Goal: find which of 13 crystals that contain indium has an effective hole mass of 0.77 mₑ, within 0.07 mₑ. We calculate the effective hole mass one candidate at a time with PBEsol in the unnamed code.

Below, the table gives each candidate with its band gap from earlier calculations.

| candidate | band gap (eV) |
|---|---|
| AlGaInP3 (P6_3mc) | 1.0 |
| Sc5InO9 (Cm) | 3.3 |
| Al4GaIn7N12 (P3m1) | 0.5 |
| Y2ScInN4 (C2/m) | 0.9 |
| AlIn5As2P4 (Cm) | 0.6 |
| Al3Ga2In3As2P6 (P1) | 1.1 |
| GaIn2AsP2 (Cc) | 0.5 |
| AlGaIn2O6 (P-6m2) | 1.8 |
| AlGa2In3P6 (P3m1) | 0.6 |
| Al2InN3 (P6_3mc) | 1.3 |
| ScInO3 (R-3) | 3.2 |
| Ga3In2N5 (I-4m2) | 0.5 |
| Al2In3As2P3 (R3m) | 0.7 |

Among crystals that contain indium, a larger band gap mostly goes with a larger effective hole mass, according to earlier results. The search uses this to pick candidates. Starting candidate Al2In3As2P3. Result: 0.15 mₑ. Since the value is too low, we try AlGaIn2O6, which has a larger band gap (1.8 eV). Result: 1.78 mₑ. The linear estimate from the last two results points to a band gap near 1.1 eV. The closest remaining candidate is Al3Ga2In3As2P6, at 1.1 eV. Result: 0.27 mₑ. A straight line through the last two results puts the target at a band gap of about 1.3 eV. Of the candidates left, Al2InN3 comes nearest (1.3 eV) and gives 0.73 mₑ. This crystal fits 0.77 mₑ, so the search closes after four runs.